Which of 9 crystals that contain antimony has a minimum direct gap of 1.981 eV, within 0.060 eV? The minimum direct gap is calculated one candidate at a time with LDA in ABINIT.

The formation energy of each candidate is known from earlier calculations:

| candidate | formation energy (eV/atom) |
|---|---|
| LiBeSb (P4/nmm) | -0.24 |
| Al2SbAs (P-4m2) | -0.28 |
| PbSb2O6 (P-31m) | -1.65 |
| Ga4SbAs3 (I-42m) | -0.26 |
| Al2InSbP2 (I-4m2) | -0.28 |
| Al3SbAs2 (I-4m2) | -0.34 |
| NaLi2Sb (Heusler) | -0.64 |
| Al2SbP (R3m) | -0.30 |
| Al4SbAs3 (I-42m) | -0.38 |

Earlier data on crystals that contain antimony show a trend. A higher formation energy mostly comes with a smaller minimum direct gap.

Al2InSbP2 is calculated first. The minimum direct gap is 0.916 eV. To bring the value up, a crystal with a lower formation energy is chosen. This is NaLi2Sb (-0.64 eV/atom), which gives 1.939 eV. This crystal is the one that was looked for.